## Finding a crystal of the right band gap among crystals of space group Pmma that contain oxygen

The task is to find which of 9 crystals of space group Pmma that contain oxygen has a band gap of 2.31 eV, within 0.10 eV. The band gap is calculated for one candidate at a time, with PBEsol in Quantum ESPRESSO.

The following table gives the volume per atom of every candidate, as found in earlier calculations.

```json
[
  {"candidate": "InAu3O2", "volume per atom (Å³)": 18.56},
  {"candidate": "ZrGeO4", "volume per atom (Å³)": 12.43},
  {"candidate": "NbVO4", "volume per atom (Å³)": 17.58},
  {"candidate": "TaNbB2O8", "volume per atom (Å³)": 8.84},
  {"candidate": "KNaNb2O6", "volume per atom (Å³)": 12.47},
  {"candidate": "BaSrRu2O6", "volume per atom (Å³)": 12.23},
  {"candidate": "SnSiO4", "volume per atom (Å³)": 22.24},
  {"candidate": "Ba2SO", "volume per atom (Å³)": 25.35},
  {"candidate": "LaYAl2O6", "volume per atom (Å³)": 10.48}
]
```

To decide which candidate to try, we rely on earlier results for crystals of space group Pmma that contain oxygen, in which those with a larger volume per atom mostly have a smaller band gap.

The search starts with NbVO4, for which the result is 0.00 eV. As this falls short, the next choice is TaNbB2O8, whose volume per atom of 8.84 Å³ is smaller, and its result is 2.92 eV. The linear estimate from the last two results is a volume per atom of roughly 10.67 Å³. Among those left, LaYAl2O6, at 10.48 Å³, is nearest, and its calculation gives 3.95 eV. Contrary to the rule of thumb, LaYAl2O6 takes us further from the target. The volume per atom evidently does not decide everything, and we go on from here. Since the result is above the target, we turn to a crystal with a larger volume per atom, namely ZrGeO4 (12.43 Å³). It gives 2.40 eV. We have therefore found the crystal in question and can stop here.